The band gap of Li2O (antifluorite) is calculated at several values of strain along [111] under uniaxial stress with PBEsol in VASP, until it reaches 4.792 eV to within 0.005 eV. Calculations are available only at 0, +1.5, +3 and +4.5 %.

The initial calculation, at 0 %, returns 4.857 eV.

A value above the target from the first run, taken at an end of the range, leaves only one direction open. Next in that direction is +1.5 %, with a result of 4.825 eV.

The last two runs, joined by a straight line, reach the target at approximately +3.0 %. The next run is therefore at +3 %, which gives 4.793 eV.

That is close enough to the target of 4.792 eV, and the search stops after three runs.